We next determine the pressure that gives MgPbTeSe (P3m1) a minimum direct gap of 1.18 eV, within 0.02 eV, through a series of PBEsol calculations in Quantum ESPRESSO. Runs are available at 0, 1.5, 3 and 4.5 GPa and at no other settings.

Beginning at 3 GPa, we find 1.02 eV. That falls short of the target. To find out which way the setting should move, we ran a second calculation at 1.5 GPa, which gives 1.18 eV. This is within the tolerance of the target value, so the search ends here after two runs.